To locate the pressure at which In4SeS5 (C2) attains a lattice parameter c of 7.1012 Å within 0.0100 Å, we performed PBE calculations in GPAW at several settings. Within the present set of calculations, the setting can take only the values 0, 1, 2 and 4 GPa, and values in between are not accessible.

The first run, at 0 GPa, gives 7.2036 Å. As the current result is too high and pressure usually shortens the lattice parameters, the search continues on the side this indicates, with 1 GPa. That run gives 7.1635 Å. Drawing a straight line through the two most recent results, we estimate that the target is reached near 2.6 GPa. We therefore run at 2 GPa, the closest available setting, and obtain 7.1265 Å. The change moved the value toward the target without reaching it. The next run is therefore made further on, at 4 GPa, and yields 7.0585 Å. Since 2 GPa and 4 GPa are adjacent settings whose results bracket the target of 7.1012 Å, and neither result falls within the tolerance, the search closes without success. The best available choice is 2 GPa, at 7.1265 Å, and the straight line joining the two results meets the target at about 2.7 GPa.